## The mean nearest-neighbour distance of Hf4Nb2C3N3 (Pm) and the share of Hf replaced by Zr needed to hit the target

To see where the mean nearest-neighbour distance of Hf4Nb2C3N3 (Pm) comes to 2.250 Å within 0.002 Å, I varied the share of Hf replaced by Zr and calculated each case with PBE in CP2K. The settings available to me are 0, 25, 50, 75 and 100 %, and nothing in between.

Starting at 100 %, I got a value of 2.273 Å. The value from my first run was too high, and that run had used the last setting available in that direction. That left one side only, so I tried 50 % and got 2.249 Å. Close enough to the target, so I stopped here.